At what biaxial strain in the (0001) plane does the density of ZnCdTe2 (P3m1) come to 5.67 g/cm³, within 0.01 g/cm³? The runs below, done with PBE+D3(BJ) in GPAW 26.7.0, answer this. I should say that runs are possible at -0.75, 0, +0.75 and +1.5 % and at nothing in between.

The first run, at 0 %, gave 5.79 g/cm³. Up to now the value is too high. It is known that stretching a crystal usually lowers its density. Following that, the search moves on to +0.75 %, where the result is 5.73 g/cm³.

A straight line through the last two runs reaches the target at about +1.50 %. The nearest setting available is +1.5 %, which gave 5.67 g/cm³. This result is close enough to 5.67 g/cm³, so no further runs are needed. The search took three runs in total.

Here are all the runs described above, in the order I made them.

```
strain (%),density (g/cm³)
0,5.79
0.75,5.73
1.5,5.67
```